Target: a minimum direct gap of 1.45 eV for Ge5SnN8 (F-43m), to within 0.01 eV, by varying the strain along [001] under uniaxial stress. Calculations were done with PBE in VASP. The settings open to us are limited to -1.6, -0.8, 0, +0.8 and +1.6 %.

We started at +0.8 %, which gives 1.36 eV. Too low, but a single run gives no direction, so we added a run at −0.8 %. It gives 1.43 eV. Drawing a straight line through the last two results suggests about −1.26 %. The nearest setting we can use is −1.6 %, giving 1.45 eV. That falls within the tolerance, which ends the search after three runs.